At which shear strain between [1-100] and [11-20] does the minimum direct gap of ZnS (P6_3mc) reach 3.535 eV within 0.009 eV? Determined by calculations with B3PW91 in VASP. Prior structure relaxation: r2SCAN. Of all settings, only 0, +2.25, +4.5 and +6.75 % can be used for runs.

Starting at 0 %, the result is 3.719 eV. With the value from the extreme setting too high, the search moves inward to +2.25 %, which gives 3.666 eV. The last two runs, joined by a straight line, put the target near +7.8 %. At +6.75 %, the closest setting available: 3.538 eV. The search is complete after three runs, as this result lies within tolerance.